### Finding the biaxial strain in the (100) plane that gives HfTa2Ge6 (C222) the wanted mean nearest-neighbour distance

We want to find the biaxial strain in the (100) plane that brings the mean nearest-neighbour distance of HfTa2Ge6 (C222) to 2.608 Å, within 0.003 Å. The mean nearest-neighbour distance is calculated with PBEsol, using GPAW. Only the settings -3, -2, -1 and 0 % can be used for the calculations.

The first run, at 0 %, gives 2.672 Å. With the result too high, the choice of the next setting follows from the fact that stretching a crystal usually moves its atoms apart. Running -1 % gives 2.650 Å. From the last two runs, a linear estimate places the target near -2.9 %. The run at -3 %, the nearest available setting, gives 2.607 Å. That is within the accepted range of the target, so the search finishes here.